Target: a minimum optical phonon frequency of 49 cm⁻¹, within 3 cm⁻¹, among 12 crystals that contain phosphorus. Candidates are calculated one at a time with PET-OMat-S in UPET 0.3.1. Earlier calculations give the following values of bulk modulus for the candidates.

| candidate | bulk modulus (GPa) |
|---|---|
| Al3GaB2P6 (P31m) | 96 |
| NaSrP (P4/nmm) | 23 |
| In4SbAsP2 (Amm2) | 48 |
| Ga3BSbP3 (P3m1) | 74 |
| Al4AsP3 (Cm) | 78 |
| B2PN (Pmc2_1) | 223 |
| Ta2Nb3P5 (P-6m2) | 191 |
| Ca2PBr (R-3m) | 34 |
| ScAlP2 (R3m) | 67 |
| Y3BePS4 (P-43m) | 71 |
| Li5InP (P4/mmm) | 25 |
| GaInSbP (R3m) | 50 |

Among crystals that contain phosphorus, a higher bulk modulus mostly goes with a higher minimum optical phonon frequency, according to earlier results. The search uses this.

First candidate: In4SbAsP2. Its minimum optical phonon frequency is 37 cm⁻¹.

That is too low. Next comes a crystal with a higher bulk modulus: ScAlP2, at 67 GPa. It gives 66 cm⁻¹.

By a linear estimate from the last two results, the target lies at about 56 GPa in bulk modulus. Next is GaInSbP (50 GPa): 47 cm⁻¹.

GaInSbP meets the target of 49 cm⁻¹ with 47 cm⁻¹, after three runs.